Among 11 crystals that contain phosphorus, one with an effective electron mass of 0.180 mₑ, within 0.030 mₑ, is sought. Candidates are calculated one at a time with SCAN in VASP.

Earlier calculations supply the band gap of the candidates, which the table below collects.

```
candidate,band gap (eV)
AlTlAsP (R3m),0.39
AlInP2 (P3m1),1.75
Al5Sb2P3 (R3m),0.58
InB2PN2 (P3m1),0.63
GaIn4AsP4 (Imm2),0.80
AlIn2SbP2 (Imm2),0.58
Ca2PI (P3m1),2.38
Ga5SbAs2P2 (Imm2),0.66
B5As4P (R3m),1.34
BaHfP2O8 (P-3m1),5.11
Ga2AsP (Pmn2_1),1.14
```

Among crystals that contain phosphorus, a larger band gap has mostly come with a larger effective electron mass in earlier results, which guides the selection.

The calculation for Ga5SbAs2P2, taken first, yields 0.060 mₑ. Since the result is too low, B5As4P is taken next, with its larger band gap of 1.34 eV. It gives 0.299 mₑ. Drawn through the last two results, a straight line meets the target at a band gap of about 1.00 eV. Nearest among those left is Ga2AsP, at 1.14 eV. It yields 0.166 mₑ. This crystal is therefore the one sought, found after three runs.